Using MACE-MPA-0 in MACE 0.3.16, candidates from 11 crystals that contain palladium are calculated one after another to find a longitudinal speed of sound of 3.9 km/s, within 0.1 km/s.

Already known for all candidates, the mean atomic mass is listed below.

| candidate | structure | mean atomic mass (u) |
|---|---|---|
| AgPd | P4/mmm | 107.1 |
| Fe3PdN | Pm-3m | 57.6 |
| PdPtSiGe | Pc | 100.6 |
| AgPd3 | Cu3Au type | 106.8 |
| PdPt3Te3Se5 | R3 | 122.4 |
| NiPd | NiAs type | 82.6 |
| Pd3RuSi3Ge | R3 | 72.2 |
| Al2Pd | P-62m | 53.5 |
| Ag4Hg4Pd | I4/mmm | 148.9 |
| Ag2PdSn | Pm | 110.2 |
| PdIr3SiGe | Pmma | 130.6 |

In earlier results for crystals that contain palladium, the longitudinal speed of sound is mostly lower where the mean atomic mass is higher. This is used to choose the next candidate.

1. The first candidate is Fe3PdN, with a longitudinal speed of sound of 5.3 km/s.
2. The value lies above the target, so the search turns to a higher mean atomic mass and takes AgPd3, at 106.8 u. This gives 4.1 km/s.
3. From a linear estimate through the last two results, the target lies near a mean atomic mass of 115.0 u. The closest remaining candidate is Ag2PdSn, at 110.2 u, which gives 3.3 km/s.
4. The value lies below the target, so the search turns to a lower mean atomic mass and takes AgPd, at 107.1 u. This gives 3.8 km/s.

The target of 3.9 km/s is met by AgPd, at 3.8 km/s, after four runs.